Calculations with PET-OMat-S in UPET 0.3.1 were used to find the share of Pb replaced by Ge at which MgHgPb2As4 (I-4) has a volume per atom of 27.3 Å³, within 0.2 Å³. The answer has to be looked for among 0, 25, 50, 75 and 100 %, since runs are possible at these settings only.

At 100 %, the first run gave 26.0 Å³. Since the first run already used an extreme setting and its value came out too low, the search could only continue in one direction. The next run was made at 75 %, which gave 27.2 Å³. This lies within the tolerance, and the search was stopped after two runs.